**Reaching a chosen band gap in K2TaNbO6 (P4mm) by adjusting biaxial strain in the (001) plane**

Calculations with revPBE in GPAW 26.7.0 are used to determine the biaxial strain in the (001) plane at which the band gap of K2TaNbO6 (P4mm) comes to 1.69 eV, within a tolerance of 0.01 eV. Before these calculations, the crystal structures had been relaxed with a different method, namely PBE. The calculations, however, can only be carried out at -2, -1, 0, +1 and +2 %, and at no other settings.

We begin at 0 %, where the calculation yields 1.60 eV.

Because the value falls short of the target and one point alone does not reveal the trend, we add a run at −1 %, which yields 1.64 eV.

From the last two points, a straight line hits the target at about −2.3 %. Running at −2 %, as close as the settings allow, yields 1.69 eV.

The result is close enough to the target value of 1.69 eV to fall within the tolerance, and the search is complete after three runs.

To close this part, the table below summarizes every run in the sequence in which it was carried out.

| strain (%) | band gap (eV) |
|---|---|
| 0 | 1.60 |
| −1 | 1.64 |
| −2 | 1.69 |